Calculations with r2SCAN, run in VASP, are used to find the pressure that brings the lattice parameter c of Si3Sn (P3m1) to 26.63 Å, allowing 0.03 Å either way. The choice is limited, as the calculations can be carried out only at 0, 1.5, 3 and 6 GPa.

At 3 GPa, the starting point, the result is 26.58 Å.

At this point the value is too low. It is well established that pressure usually shortens the lattice parameters, so 1.5 GPa is the sensible next step. It gives 26.72 Å. Neither 1.5 GPa nor 3 GPa will do, although the target of 26.63 Å sits between their results. These are neighbouring settings, so nothing in between is available. The best that can be offered is 3 GPa, at 26.58 Å, while a linear estimate places the ideal setting near 2.5 GPa.